We have 12 crystals of four elements. We look for one with a volume per atom of 14.7 Å³, within 0.6 Å³. Each candidate is calculated separately with r2SCAN, using VASP 6.6.1.

For every candidate we already know the mean atomic mass. The table gives it.

| candidate | structure | mean atomic mass (u) |
|---|---|---|
| Ba2CaWO6 | Fm-3m | 59.5 |
| Hf3Ti3Mo2N4 | C2 | 77.2 |
| Al3SbAsP | Imm2 | 51.4 |
| Ba4TiSn3S12 | I4mm | 66.9 |
| Ti2TaNbAl12 | Pmmm | 43.3 |
| Al4SeCN2 | I-42m | 28.4 |
| GaAgHg2Te4 | I-42m | 136.1 |
| SrLaNi2S6 | Fm-3m | 53.6 |
| LaLuSc2O6 | Pm | 50.0 |
| TaNb5As3P3 | Cm | 80.3 |
| Ca6SnPbO2 | Fm-3m | 59.8 |
| Al8Sb4As3P | C2 | 59.9 |

Among crystals of four elements, a higher mean atomic mass mostly goes with a larger volume per atom. This is known from earlier results, and it guides our choice.

The first candidate is LaLuSc2O6. Its volume per atom comes out as 13.0 Å³. The value is below the target. The next candidate should have a higher mean atomic mass. We take Ba2CaWO6, whose mean atomic mass is 59.5 u. The result is 14.9 Å³. The search ends here, since this crystal is the one we looked for.